The question was at which biaxial strain in the (0001) plane the density of MgZnO2 (R-3m) comes to 5.56 g/cm³, within 0.01 g/cm³. I answered it by calculations with rigid-ion Morse in LAMMPS. The calculations can only be carried out at -1.5, -1, -0.5 and 0 %, so the answer is limited to these settings.

A first run at 0 % gave a value of 5.44 g/cm³. It is known that stretching a crystal usually lowers its density. As the value was too low, the next run used −0.5 %, and the result was 5.48 g/cm³.

Drawing a straight line through the last two results, one arrives at about −1.50 %. The closest setting available is −1.5 %, and it gave 5.55 g/cm³. As this is within the tolerance, no further runs were needed. The search took three runs in total.